Problem: which of 13 crystals that contain germanium has a formation energy of −0.842 eV/atom, within 0.090 eV/atom? The formation energy is calculated with PBEsol in Quantum ESPRESSO 7.5, one candidate at a time. From earlier calculations, the volume per atom of every candidate is known. The values are:

| candidate | volume per atom (Å³) |
|---|---|
| VGaGe (Fdd2) | 14.3 |
| Al2Ga2GeO8 (C2/m) | 10.3 |
| SiGe6Sn (P3m1) | 23.8 |
| Ge2SiN4 (P2_1/m) | 11.7 |
| InCuGe2O6 (R3) | 10.8 |
| ZnGeO2 (Pmc2_1) | 15.0 |
| IrRuGe (P6_3/mmc) | 13.9 |
| HfIn2GeO7 (Cm) | 14.0 |
| GeSb2S4 (I-4m2) | 22.5 |
| Si3Ge2SnN8 (C2) | 11.0 |
| TiPtGe (half-Heusler) | 17.3 |
| La2MgGeO6 (P4/mmm) | 11.5 |
| ZnGeO3 (R-3) | 9.9 |

Among crystals that contain germanium, a larger volume per atom has mostly gone with a higher formation energy in earlier results. The search uses this as a guide.

For HfIn2GeO7, the first candidate, the calculated formation energy is −2.152 eV/atom. The value is below the target. The next candidate, TiPtGe, has a larger volume per atom of 17.3 Å³ and yields −0.896 eV/atom. The result is within the tolerance, so this is the crystal that was looked for.